Locating a desired value of elastic constant C13 among crystals of space group P4/mmm

To find which of 10 crystals of space group P4/mmm reaches an elastic constant C13 of 29 GPa to within 4 GPa, candidates were calculated in turn using PBE as implemented in Quantum ESPRESSO 7.5.

For each candidate, the volume per atom had already been calculated. These values are as follows.

| candidate | volume per atom (Å³) |
|---|---|
| SrCaF4 | 15.3 |
| CuSnPF | 17.9 |
| CuGePF | 15.3 |
| NaLaAsI | 31.7 |
| Al2CuRh | 13.5 |
| CsRbH2 | 30.7 |
| RbLiH2 | 19.9 |
| Ba2TaAlO6 | 13.2 |
| GeSnS2 | 22.7 |
| CuPbPF | 19.6 |

Earlier results for crystals of space group P4/mmm show that those with a larger volume per atom mostly have a lower elastic constant C13, and this trend guided the choice. The search begins with CsRbH2, which gives 4 GPa. Too low a value calls for a smaller volume per atom, so GeSnS2, with 22.7 Å³, follows and gives 15 GPa. The result lies below the target, and the search moves to a smaller volume per atom. For RbLiH2 (19.9 Å³) the calculation yields 9 GPa. Against the general tendency, RbLiH2 lies further from the target, indicating that other factors besides the volume per atom play a part. Since the value falls short of the target, the next candidate is CuSnPF, whose volume per atom is smaller at 17.9 Å³. Its result is 35 GPa. Drawing a straight line through the last two points suggests a volume per atom of roughly 18.4 Å³, and CuPbPF, at 19.6 Å³, is the closest candidate left. Its value is 31 GPa. This crystal is therefore the one that was sought, and the search ended there.